Search over 10 crystals that contain aluminium for a heat capacity at 300 K of 22.74 J/(K·mol of atoms) within 0.20 J/(K·mol of atoms). Method: PBEsol in VASP, one candidate per run. The mean atomic mass, already known, is listed for each candidate:

```
candidate   structure  mean atomic mass (u)
AlGa3P4           R3m                    45
AlGa2Cu3O6       C2/m                    38
TiAl2            Cmmm                    34
GaAlN2             Cm                    31
Al2BAs3          P3m1                    48
Sc3AlIr4        Im-3m                   116
Al2S3              Cc                    30
TiTaAl6          Cmmm                    49
Al2GaInP4       P-42m                    45
Zn3AlRh4        Im-3m                    79
```

Earlier results for crystals that contain aluminium show that those with a higher mean atomic mass mostly have a higher heat capacity at 300 K. This guides the choice.

The first run, for AlGa2Cu3O6, gives 19.02 J/(K·mol of atoms).

Below the target, so a higher mean atomic mass is needed: Zn3AlRh4, at 79 u, gives 23.90 J/(K·mol of atoms).

To come down, the search turns to a lower mean atomic mass: TiTaAl6 (mean atomic mass 49 u) yields 22.37 J/(K·mol of atoms).

Result: none found. The results so far and the search rule place the wanted mean atomic mass between 49 u and 79 u, but no untried candidate lies in that range. Closest: TiTaAl6, with 22.37 J/(K·mol of atoms).